The aim is to find the thickness of a film with (11-20) faces at which the work function of NbN (WC type) reaches 4.334 eV, within 0.008 eV. This is determined with rev-vdW-DF2 calculations in VASP. The calculations used crystal structures relaxed with PBEsol. Runs are available at 4.4, 5.9, 7.3 and 8.8 Å and at no intermediate or further settings.

The first run, at 5.9 Å, gives 4.287 eV. This is too low. Since one run does not show which direction to go, a second run is made at 4.4 Å. It gives 4.076 eV.

The value moved away from the target. The next run is therefore at 7.3 Å, on the opposite side, and gives 4.334 eV. This is within the tolerance, so the search ends after three runs.